Candidates are calculated one after another until one has a Debye temperature of 1159.3 K, within 20.0 K. The pool holds 14 crystals of space group R-3m. The method is PET-OMat-S in UPET. The table gives the known mean atomic mass for every candidate.

```
candidate	mean atomic mass (u)
SrGaAg2	93
TiNb3Al4Ru8	78
Zr2VZn3	72
SiC5N8	14
PtSnO2	86
Ni3Pb2	118
YSc6N7	33
TaNb3C4	63
Ti2VMn4W	69
NbWSi2	83
KN3	20
Ti3Co4Rh	60
ScTlS2	78
Hf3Sn3N8	72
```

Among crystals of space group R-3m, a higher mean atomic mass mostly goes with a lower Debye temperature. This rule comes from earlier results. It is used to pick the next candidate.

Candidate one is Ti3Co4Rh. The calculated value is 361.8 K.

The result falls short. Next comes SiC5N8, with a lower mean atomic mass of 14 u. The calculation gives 1160.6 K.

This result meets the target of 1159.3 K. The search ends with this crystal.